Target: an electronic permittivity of 3.577 for LiBr (rock salt), within 0.020. Setting to vary: share of Br replaced by Cl. Each value is calculated with PBEsol in Quantum ESPRESSO. The setting is limited to a fixed set. It can take 0, 25, 50, 75 and 100 %, and nothing in between.

Starting at 50 % gives 3.307. Too low. With one point the direction is unclear. A second run at 25 % gives 3.433. The last step went the right way, but not far enough. So we go further, to 0 %. This gives 3.565. This meets the target of 3.577. The search took three runs.